The aim here is to find the pressure that gives ZrHfSi2O8 (Amm2) a band gap of 2.57 eV, within 0.01 eV. All runs use PBE+D3(BJ), in VASP. Values can be obtained at 0, 1.5, 3 and 6 GPa, but not in between.

The search starts at 0 GPa. This gives 2.74 eV. Too high a result at the end of the range leaves only one direction open. The first run gave such a result. The next run therefore uses 3 GPa. It yields 2.57 eV. That is within the tolerance, so no further run is needed.